This memo describes a search for the biaxial strain in the (0001) plane at which GaInP2 (P3m1) has a mean nearest-neighbour distance of 2.4016 Å, within 0.0020 Å. Each run is a calculation with PBEsol in the unnamed code. The available settings are limited to -4.5, -3, -1.5 and 0 %, and no runs are possible between or beyond them.

We start at 0 %, which gives 2.4195 Å. The value so far is too high. Since stretching a crystal usually moves its atoms apart, the next run moves to -1.5 %, which gives 2.4074 Å. The direction was right, but the step was not large enough. A run further on, at -4.5 %, gives 2.3807 Å. The results at -4.5 % and -1.5 % bracket the target. A run at -3 %, between them, gives 2.3957 Å. Between -3 % and -1.5 %, two adjacent settings, the result passes through 2.4016 Å, yet neither setting lands within the tolerance. The closest result is 2.4074 Å, from -1.5 %. A linear estimate places 2.4016 Å at roughly -2.2 %.

The following table gives each run in turn, in the same order as the calculations were done.

```
strain (%)  mean nearest-neighbour distance (Å)
0                                        2.4195
-1.5                                     2.4074
-4.5                                     2.3807
-3                                       2.3957
```